### Finding the biaxial strain in the (110) plane that sets the volume per atom of Cr2FeRuN (P4/mmm)

Which biaxial strain in the (110) plane brings the volume per atom of Cr2FeRuN (P4/mmm) to 10.52 Å³? We accept results within 0.02 Å³. Each run is done with Quantum ESPRESSO at the PBEsol level. Runs can be done at -1, 0, +1 and +2 % and nowhere else. Any answer has to come from one of these settings.

We start at 0 %. The result is 10.38 Å³. The last result is too low. The relevant physics is that stretching a crystal usually gives it more volume. +1 % lies on the side this suggests. Its result is 10.52 Å³. This matches 10.52 Å³ within the tolerance. No further runs are needed.